### Which of the crystals of space group Cm reaches a target maximum zone-centre phonon frequency without LO shift

This brief searches 12 crystals of space group Cm for one whose maximum zone-centre phonon frequency without LO shift is 444 cm⁻¹, to within 20 cm⁻¹. Each candidate is calculated in turn with GFN1-xTB, using tblite.

The known values of the mean atomic mass for all candidates are as follows.

```
candidate	mean atomic mass (u)
Al7AsP6	32.1
Ga4SbAs5	77.5
ScIn5N6	58.6
Al5GaAs5P	50.9
Si2Ge3C5	33.4
AlB5As3N3	29.0
In4AsP3	78.4
Ga4SbAs2P	72.7
Ga3AlAs4	67.0
In5As4N	88.8
YGa5N6	43.5
Al2Ga2SbAs3	67.5
```

The choice here is guided by earlier results for crystals of space group Cm: a higher mean atomic mass mostly comes with a lower maximum zone-centre phonon frequency without LO shift.

The search begins with Ga4SbAs5. Its maximum zone-centre phonon frequency without LO shift is 244 cm⁻¹.

Since the value is too low, we turn to ScIn5N6, with a lower mean atomic mass of 58.6 u. The result is 609 cm⁻¹.

A linear estimate based on the last two results points to a mean atomic mass of about 67.1 u, and Ga3AlAs4, the nearest remaining candidate at 67.0 u, yields 323 cm⁻¹.

No match was found. The expected mean atomic mass lies between 58.6 u and 67.0 u, based on the results collected and on the rule that steered the search. None of the candidates not yet tried falls inside this interval. The one that came closest was Ga3AlAs4, with 323 cm⁻¹.